The pressure at which the volume per atom of ReAsF (P-6m2) reaches 14.747 Å³ within 0.010 Å³ is sought. It is determined by optB86b-vdW calculations with VASP 6.6.1. Calculations can be carried out only at 0, 0.5, 1 and 1.5 GPa.

A first run is made at 1.5 GPa, giving 14.575 Å³.

It is known that pressure lowers the volume per atom. With the current value too low, 0.5 GPa was therefore chosen next, and 14.750 Å³ was obtained.

The target of 14.747 Å³ is thus met within the tolerance, and the search is concluded after two runs.